This section determines, by HSE06@PBE calculations in GPAW, the pressure for which the band gap of MgHf2O5 (Cmcm) is 6.69 eV, within 0.01 eV. The structures used here had been relaxed previously with a separate method, PBEsol. Runs are restricted to the settings 0, 2.5, 5 and 7.5 GPa.

A first calculation at 0 GPa gives a value of 6.55 eV. The value from the first run was too low, and that run already used an extreme setting. So the search can only go one way. 5 GPa comes next and gives 6.65 eV.

Drawing a straight line through the two latest results gives about 7.0 GPa for the target. The run is made at 7.5 GPa, the nearest available setting, and yields 6.69 eV. As this is within the tolerance of the target value, no further runs were made. The search required three runs.